My goal was a band gap of 1.80 eV for AlAs (wurtzite), within 0.02 eV, by adjusting the biaxial strain in the (10-10) plane. I did the calculations in GPAW at the r2SCAN level. The settings available to me are 0, +1.2, +2.4 and +3.6 %, and nothing in between.

At 0 %, the first result was 2.13 eV.

The value from my first run was too high, and that run had used the last setting available in that direction. That left one side only, so I tried +2.4 % and got 1.80 eV. That falls within the tolerance, so I did not need further runs. It took two runs in all.